The aim is to identify, among 14 crystals that contain silicon, a crystal whose longitudinal speed of sound is 11.30 km/s within 0.30 km/s. Calculations with PBEsol in GPAW are performed on one candidate at a time. Previous calculations have established the volume per atom of each candidate, and these values are summarized in the table.

| candidate | structure | volume per atom (Å³) |
|---|---|---|
| Si4GeSn | I-4m2 | 22.6 |
| BaSiO3 | Amm2 | 13.1 |
| Si7GeC8 | F-43m | 10.6 |
| Ba2SrSi6 | P-3m1 | 24.0 |
| SiGe2Pb | Pmm2 | 26.0 |
| Si5Ge2C3 | C2 | 13.9 |
| SiGe2Pb | P-4m2 | 25.9 |
| SiC | rock salt | 8.3 |
| WMoSi2Ge2 | P4/mmm | 14.1 |
| SrAlSiH | P3m1 | 18.5 |
| Li2ZnSiS4 | I-4 | 19.2 |
| Sr3Ga3SiGe2H3 | R3 | 18.6 |
| SiSb | rock salt | 21.7 |
| BeCdSi2As4 | I-4 | 21.2 |

For crystals that contain silicon, the longitudinal speed of sound has been found in most cases to decrease as the volume per atom increases, which informs the selection of the next candidate.

The first candidate is SiGe2Pb (Pmm2), and its longitudinal speed of sound comes out at 4.05 km/s.

The value lies below the target. The next candidate is therefore SiC, with a smaller volume per atom of 8.3 Å³, and its calculation yields 11.58 km/s.

With this value the search is complete, as this crystal meets the requirement.